Candidates from a set of 11 crystals that contain zinc are calculated one at a time with PW91 in GPAW 26.7.0, until one shows a band gap of 0.72 eV within 0.07 eV. The calculations start from structures relaxed with PBEsol.

For every candidate, the mean atomic mass is already known and appears in the following table.

| candidate | mean atomic mass (u) |
|---|---|
| Zn3SeS2 (R3) | 56.54 |
| Zn4TeS3 (P3m1) | 60.66 |
| HfZnO3 (R3c) | 58.37 |
| ScZn4 (I4/mmm) | 61.30 |
| Zn3BiP (Pmm2) | 87.22 |
| Zn6Te5Se (C2) | 92.44 |
| ZnHgTeSe (Pmm2) | 118.14 |
| Zn2Pb2Te3S (Pm) | 120.00 |
| Zn3AlGa2In3O12 (Cm) | 42.81 |
| Zn2Cd2GeSnO8 (Pmm2) | 48.21 |
| MgZn3O4 (Amm2) | 35.56 |

We rely on earlier results for crystals that contain zinc, in which a higher mean atomic mass mostly accompanies a smaller band gap, to select among the candidates.

1. Starting with Zn3AlGa2In3O12, we find a band gap of 1.48 eV.
2. To bring the value down, we select ScZn4, whose mean atomic mass of 61.30 u is higher, and obtain 0.00 eV.
3. The straight line through the last two results meets the target at a mean atomic mass of about 52.30 u, so Zn2Cd2GeSnO8, with 48.21 u, comes next. It gives 0.68 eV.

This crystal therefore matches the target of 0.72 eV, and the search stops after three runs.